Out of 12 crystals of space group Cm, which one has an effective electron mass of 0.183 mₑ within 0.010 mₑ? Candidates are calculated one at a time with LDA in CP2K 2026.2 to answer this. For each candidate, the band gap is known from previous calculations and is shown below.

\begin{tabular}{lr}
\hline
candidate & band gap (eV) \\
\hline
ScAl4GaN6 & 3.66 \\
MgZn2SnO4 & 0.91 \\
Al4GaBN6 & 4.18 \\
ZnPbSe2 & 0.33 \\
Al2Ga4SbAs2P3 & 0.65 \\
Al5InSb4As2 & 0.58 \\
Al2GaIn2P5 & 1.44 \\
Y2Sc4InN7 & 0.40 \\
MgTiO3 & 2.58 \\
AlGaIn3P5 & 1.00 \\
Ga2Se3S2 & 0.88 \\
Zn3Al3Sb2AsSe3 & 0.51 \\
\hline
\end{tabular}

In earlier results for crystals of space group Cm, those with a larger band gap have mostly had a larger effective electron mass as well, and this guides the choice here.

First up is MgZn2SnO4, with a result of 0.224 mₑ.

Being too high, this calls for a candidate with a band gap that is smaller. Ga2Se3S2, at 0.88 eV, gives 0.188 mₑ.

This is the one we were after, which ends the search after two runs.